Goal: a volume per atom of 16.35 Å³ (tolerance 0.03 Å³) for TaW6 (I4/mmm), by adjusting the biaxial strain in the (001) plane. Method: PBE in SIESTA. Only the settings -1.5, -0.75, 0, +0.75 and +1.5 % are open to me for calculations.

Starting point: +0.75 %, result 16.63 Å³.

At this point the result is too high. I know that stretching a crystal usually gives it more volume, so the next setting to try is -0.75 %. It gave 16.33 Å³.

The result lies within the tolerance of the target, so no further runs are needed.

Interpolating between the runs, exactly 16.35 Å³ would be reached at about -0.650 %.